Finding the right pressure for the volume per atom of Zr9Pd11 (I4/m)

For Zr9Pd11 (I4/m), we want a volume per atom of 16.4 Å³ (within 0.1 Å³) and ask which pressure gives it. Calculations with PBEsol in VASP 6.6.1 were used to find out. Our choice was restricted to the settings we could actually run, which were 0, 4, 8 and 16 GPa.

The first run, at 0 GPa, gives 17.9 Å³. So far the value is too high. We know that pressure lowers the volume per atom, so the next step was 8 GPa, which gave 17.1 Å³. From a straight line through the last two runs we expect the target at about 15.0 GPa. The nearest setting is 16 GPa, giving 16.4 Å³. So the answer is 16 GPa, where the value is 16.4 Å³. Getting there took three runs.